I looked for one of 12 crystals that contain germanium with a band gap of 1.7 eV within 0.1 eV, calculating the candidates one by one with G0W0@PBE in VASP. For the geometries, I used structures that had been relaxed with PBE beforehand. The table below lists each candidate together with its mean atomic mass, known beforehand.

```
candidate	structure	mean atomic mass (u)
GeSnS2	Cm	63.9
SiGe	Pmm2	50.4
SiGe	P3m1	50.4
GeSnO3	Amm2	47.9
SiGeSn2O8	Pm	38.8
SrMoGeO6	P312	39.1
Si5Ge	P3m1	35.5
GeO2	P4_12_12	34.9
ZrTiGe2O6	Fm-3m	38.0
Si3GeC2S2O2	P1	27.7
RuGe	zinc blende	86.8
GeSnO4	P-42_1m	42.6
```

Past results for crystals that contain germanium show the mean atomic mass and band gap moving in opposite directions for the most part, with a higher mean atomic mass generally meaning a smaller band gap. That shaped the order of the search. The first candidate was GeSnS2, with a band gap of 0.3 eV. That is too low, so the next candidate had a lower mean atomic mass: SiGe (Pmm2), at 50.4 u. It gave 1.0 eV. Going by a straight line through the last two results, the target should lie at a mean atomic mass near 36.9 u. I chose ZrTiGe2O6 (38.0 u), the closest of those not yet tried, and got 1.7 eV. So this is the crystal in question, and the search ended after three runs.